# Which strain along [110] under uniaxial stress puts the volume per atom of SiO2 (rutile) where I want it

Using non-SCC DFTB in DFTB+ 25.1, I vary the strain along [110] under uniaxial stress until the volume per atom of SiO2 (rutile) is 7.58 Å³ to within 0.02 Å³. My runs have to be done at one of 0, +1.5, +3 and +4.5 %.

At 0 % the result is 7.48 Å³. Result is too low. From physics, stretching a crystal usually gives it more volume. Next I ran +1.5 %, and it gave 7.55 Å³. Closer, but not there yet. Going further in the same direction, +3 % gives 7.63 Å³. No setting hits the target. +1.5 % and +3 % are neighbours, and 7.58 Å³ lies between their results, but neither is within tolerance. The closest is +1.5 % with 7.55 Å³. A straight line between the two reaches 7.58 Å³ at about +2.1 %.